**Density of Ir (fcc) as a function of share of Ir replaced by Cu**

The share of Ir replaced by Cu at which the density of Ir (fcc) comes to 20.3 g/cm³, within 0.7 g/cm³, is sought. Calculations were performed with LDA in Quantum ESPRESSO. No settings other than 0, 25, 50, 75 and 100 % were considered in the calculations.

The value obtained in the first run, at 75 %, is 13.5 g/cm³. This is too low, and the direction cannot be told from one run, so a second run is made at 50 %, giving 16.9 g/cm³. A linear estimate through the last two results gives about 25 %. The closest available setting, 25 %, is used next and yields 20.0 g/cm³. The deviation from the target is within the tolerance. The search was therefore closed.